Screening crystals that contain rhodium for a target mean nearest-neighbour distance

Using PBE in CP2K, candidates from 13 crystals that contain rhodium are calculated one after another until one has a mean nearest-neighbour distance of 2.6932 Å, within 0.0300 Å. Already available for all candidates is the mean atomic mass:

| candidate | mean atomic mass (u) |
|---|---|
| Rh3Ir (Cu3Au type) | 125.2 |
| NbRh3 (Cu3Au type) | 100.4 |
| LuRh3B (Pm-3m) | 98.9 |
| TaAl8CuRh2 (Cmmm) | 55.5 |
| NiCuRh4S8 (F-43m) | 56.5 |
| Al2CuRh2 (P3m1) | 64.7 |
| Al4Ni3Rh (Im-3m) | 48.4 |
| PtRhO4 (Cmmm) | 60.3 |
| ScRh3B (Pm-3m) | 72.9 |
| CoRh (P-3m1) | 80.9 |
| RhO2 (fluorite) | 45.0 |
| LaRhPb3 (I4mm) | 172.7 |
| RhRu (R-3m) | 102.0 |

The choice is guided by earlier results for crystals that contain rhodium: where the mean atomic mass is higher, the mean nearest-neighbour distance is mostly larger as well.

The first candidate is PtRhO4. Its mean nearest-neighbour distance comes out at 1.9913 Å.

The result falls short, so the search moves to a higher mean atomic mass: LaRhPb3 (172.7 u) yields 2.8443 Å.

Too high. Next comes Rh3Ir, with a lower mean atomic mass of 125.2 u, giving 2.7181 Å.

This crystal is the one looked for, found after three runs.